The aim is to find, among 9 crystals of three elements, one with a formation energy of -3.01 eV/atom within 0.10 eV/atom. Candidates are calculated one after the other with r2SCAN in the unnamed plane-wave code. For each candidate, the mean nearest-neighbour distance from earlier calculations is given in the table.

\begin{tabular}{lr}
\hline
candidate & mean nearest-neighbour distance (Å) \\
\hline
ZrTi3N4 (P-6m2) & 2.15 \\
HgPbTe2 (P-4m2) & 2.94 \\
ZrSi3O8 (P-4m2) & 1.64 \\
Zr3HfO8 (P1) & 2.07 \\
GaIn2N3 (Imm2) & 2.02 \\
MgZn3Se4 (P3m1) & 2.47 \\
Al4RuOs (P2\_1/c) & 2.57 \\
NaFeAs (P4/nmm) & 2.53 \\
TiTaSi (P3m1) & 2.69 \\
\hline
\end{tabular}

Earlier results for crystals of three elements show that those with a larger mean nearest-neighbour distance mostly have a higher formation energy. This trend guides the choice of candidates.

The first candidate is TiTaSi, with a formation energy of -0.05 eV/atom. This lies above the target. With its smaller mean nearest-neighbour distance of 2.02 Å, GaIn2N3 is calculated next and gives -0.24 eV/atom. Above the target, the search moves to a smaller mean nearest-neighbour distance and takes ZrSi3O8 (1.64 Å). This gives -3.06 eV/atom. With a result inside the tolerance, this is the crystal sought, found after three runs.